A target formation energy among crystals that contain tantalum

The aim is to find which of 13 crystals that contain tantalum has a formation energy of -3.288 eV/atom, within 0.100 eV/atom. The formation energy is calculated for one candidate at a time with LAK in VASP.

Below, the table lists the mean atomic mass of each candidate, which is already known.

```
candidate              mean atomic mass (u)
LaTaO4 (Cmmm)                          64.0
TaNbN2 (P3m1)                          75.5
TaRuP (half-Heusler)                  104.3
Ta5NbSb2 (P-4m2)                      155.1
TaRuSb (half-Heusler)                 134.6
ScTaO4 (Cmmm)                          48.3
Ba2ScTaO6 (P4/mmm)                     59.7
TaAl3 (I4/mmm)                         65.5
TaPb2BiO6 (R-3)                        90.0
YTaO4 (Cmmm)                           55.6
BaTaSbO6 (F-43m)                       59.6
TaWN (P3m1)                           126.3
TaAlO4 (Cmmm)                          45.3
```

The choice was guided by earlier results for crystals that contain tantalum, among which those with a higher mean atomic mass mostly also have a higher formation energy.

TaNbN2 is calculated first, with a result of -0.880 eV/atom.

The value lies above the target. The next candidate, TaAlO4, has a lower mean atomic mass of 45.3 u and gives -3.236 eV/atom.

This crystal meets the target within the tolerance, which ended the search after two runs.